Which of 14 crystals of three elements has a longitudinal speed of sound of 2.873 km/s, within 0.200 km/s? I calculate the longitudinal speed of sound with PBEsol in the unnamed plane-wave code, one candidate at a time. Here is the mean nearest-neighbour distance of each candidate, as known from previous calculations.

```
candidate,structure,mean nearest-neighbour distance (Å)
YIn3C3,P6_3/mmc,2.30
KDyTe2,R-3m,3.17
Nb5MoN6,P-31m,2.20
Si4SnC5,P3m1,1.90
In2SbAs,Pmn2_1,2.68
Ta5NbN6,P-62m,2.19
AlCuPd2,I4/mmm,2.61
TaNi2Si2,I4/mmm,2.33
KGdTe2,R-3m,3.19
SnSiO4,F-43m,1.66
LiInSe2,I4_1/amd,2.69
TiIn3C3,P6_3/mmc,2.25
In2SbAs,P-4m2,2.70
Sc2HfN3,P-3m1,2.22
```

Among crystals of three elements, earlier results show that a larger mean nearest-neighbour distance mostly comes with a lower longitudinal speed of sound. So I use the mean nearest-neighbour distance to decide which candidate to try.

Starting with AlCuPd2, I find 5.353 km/s. This is too high, so I take a crystal with a larger mean nearest-neighbour distance next: KDyTe2, whose mean nearest-neighbour distance is 3.17 Å. It gives 2.986 km/s. It matches the target of 2.873 km/s within the tolerance, so this is the crystal I was looking for.